We look for a crystal among 13 crystals that contain indium whose band gap is 0.48 eV, within 0.05 eV. The band gap is calculated with optB88-vdW, using CP2K, for one candidate after the other. The structures used here come from an earlier relaxation with PBEsol, not with the method of the present calculations. Before the search begins, the mean atomic mass is known for every candidate. The table lists these values.

```json
[
  {"candidate": "InGeBiSe4 (I-4m2)", "mean atomic mass (u)": 101.8},
  {"candidate": "In6I3N (Fm-3m)", "mean atomic mass (u)": 108.4},
  {"candidate": "Al5InAs6 (P31m)", "mean atomic mass (u)": 58.3},
  {"candidate": "Al2GaInBP5 (R3m)", "mean atomic mass (u)": 40.4},
  {"candidate": "Sc3AlInN5 (Imm2)", "mean atomic mass (u)": 34.7},
  {"candidate": "GaInSbAs (Pmm2)", "mean atomic mass (u)": 95.3},
  {"candidate": "In5Ag3Au2Bi2 (Cm)", "mean atomic mass (u)": 142.5},
  {"candidate": "Al2GaInBAs5 (R3m)", "mean atomic mass (u)": 62.4},
  {"candidate": "GaInN2 (P3m1)", "mean atomic mass (u)": 53.1},
  {"candidate": "In2O3 (R-3c)", "mean atomic mass (u)": 55.5},
  {"candidate": "Ga2InBP4 (Pm)", "mean atomic mass (u)": 48.6},
  {"candidate": "In2S3 (R-3c)", "mean atomic mass (u)": 65.2},
  {"candidate": "GaIn2N3 (P-3m1)", "mean atomic mass (u)": 56.9}
]
```

For crystals that contain indium, a higher mean atomic mass has mostly gone together with a smaller band gap in earlier results, and this helps us decide which candidate to try. We begin with GaInSbAs. Its band gap comes out as 0.00 eV. Since the result is below the target, we look for a lower mean atomic mass. In2S3, at 65.2 u, gives 0.45 eV. Since this is close enough to 0.48 eV, we have found the crystal and stop here after two runs.